Goal: find which of 13 crystals that contain tellurium has a band gap of 2.97 eV, within 0.08 eV. The band gap is calculated for one candidate at a time with HSE06 in VASP 6.6.1.

From earlier calculations, formation energy for each candidate is as follows.

```
candidate	formation energy (eV/atom)
Zn2AlCuTe4 (Aem2)	-0.551
Mg3ZnTeSe2S (Amm2)	-1.138
KLiHgTe2 (I-4m2)	-0.858
Mg2AlCuTe4 (I-42m)	-0.756
Bi3As5Te6 (Pm)	-0.017
Ga2Au2TeS3 (C2)	-0.408
Al2GaCd3Sb3Te3 (Cm)	-0.401
Mg5TeSe4 (I4/m)	-1.295
GaBiTeO6 (P312)	-1.404
KLiMgTe2 (I-4m2)	-1.169
Mg5TeS4 (I4/m)	-1.383
In2Ag2TeSe3 (C2)	-0.515
Ga2Te3 (Cc)	-0.420
```

For crystals that contain tellurium, earlier calculations found a smaller band gap mostly where the formation energy is higher. The next candidate is picked on that basis.

The search begins with KLiHgTe2, whose band gap is 1.34 eV. To raise the result, the next crystal has a lower formation energy: GaBiTeO6, at -1.404 eV/atom. Its calculation gives 3.65 eV. A linear estimate from the last two results points to a formation energy near -1.243 eV/atom. The closest remaining candidate is Mg5TeSe4, at -1.295 eV/atom, which gives 2.25 eV. The last two results give a linear estimate of about -1.351 eV/atom for the formation energy. Among the remaining crystals Mg5TeS4 is closest, at -1.383 eV/atom. It gives 2.98 eV. This is the crystal sought, and the search ends.